For PtSn2Se6 (P-3m1), the question is which pressure brings the mean nearest-neighbour distance to 2.646 Å within 0.001 Å. Calculations with PBE+D3(BJ) in GPAW 26.7.0 were used to find out. In practice, runs were possible at the following settings and no others: 0, 1.5, 3, 4.5 and 6 GPa.

A first run was made at 0 GPa, and the result is 2.661 Å.

It is known that pressure usually brings the atoms closer together. As the result up to this point was too high, this pointed towards 1.5 GPa, which gave 2.653 Å.

A linear estimate from the last two runs puts the target at roughly 2.8 GPa, so the next run was at 3 GPa, the closest setting available. It gives 2.646 Å.

As this falls within the tolerance, no further runs were needed.